The question was at which biaxial strain in the (0001) plane YbMn2Sb2 (P-3m1) would have a mean nearest-neighbour distance of 2.684 Å, to within 0.001 Å. Calculations with PBEsol in VASP were used to answer it. Calculations could be done only for the settings -3, -2, -1 and 0 %, and no values between or beyond these were available.

I started at 0 %, which gave 2.700 Å. At this point the value was too high. From physics, stretching a crystal usually moves its atoms apart. Following this, -1 % was run next and gave 2.695 Å. A linear estimate based on the last two runs gave about -3.2 %. The run at the nearest available setting, -3 %, gave 2.684 Å. Since this lay within the tolerance, no further runs were needed, and three runs had been made in total.